Searching among crystals of space group Fm-3m for a chosen shear modulus

Calculations with PBE, run in the unnamed code, are used here to find which of 16 crystals of space group Fm-3m has a shear modulus of 50.9 GPa, within a tolerance of 4.0 GPa, testing one candidate at a time. Here is the formation energy for each candidate, as found in earlier calculations.

```
candidate,formation energy (eV/atom)
CaLaTa2O6,-2.724
Cu6PdPt,-0.122
TaMo3,-0.114
CaLaTi2O6,-3.155
AgAu7,-0.024
Ba2SbPO6,-2.057
Ba2TaAlO6,-2.994
TaAlPb2O6,-2.186
CaLaAl2O6,-2.936
Cs2NaMoF6,-2.637
SrSn2PbO6,-1.736
Ba3Sr,0.004
NiCu6Pt,-0.048
Sc6Al2CN,-0.866
CaLaBi2O6,-1.585
BaSr3,0.006
```

Previous results for crystals of space group Fm-3m point to a pattern. Those with a higher formation energy tend to have a lower shear modulus, and this pattern steers the search. Starting with CaLaAl2O6, we find a shear modulus of 95.6 GPa. The last result lies above the target, which calls for a higher formation energy. The candidate SrSn2PbO6, at -1.736 eV/atom, yields 83.8 GPa. To bring the value down toward the target, we take Sc6Al2CN, with a higher formation energy of -0.866 eV/atom. Its result is 85.6 GPa. With Sc6Al2CN, the value went the wrong way despite the rule of thumb. Clearly the formation energy is not the only factor, and the search continues. To bring the value down toward the target, we take BaSr3, with a higher formation energy of 0.006 eV/atom. Its result is 5.9 GPa. Joining the last two results with a straight line points to a formation energy near -0.486 eV/atom. The closest remaining candidate is Cu6PdPt, at -0.122 eV/atom, which yields 51.1 GPa. The target of 50.9 GPa has now been reached closely enough, and this crystal ends the search after five runs.